The question is which biaxial strain in the (10-10) plane brings the mean nearest-neighbour distance of Ni (hcp) to 2.46 Å, with a tolerance of 0.01 Å. It is answered with MACE-MPA-0 calculations in MACE 0.3.16. No runs can be made at settings other than -3, -2, -1 and 0 %.

Starting at 0 %, the result is 2.49 Å. The value so far is too high. Since stretching a crystal usually moves its atoms apart, the next setting is −1 %, which gives 2.46 Å. With this result the target of 2.46 Å is met within the tolerance, after two runs in total.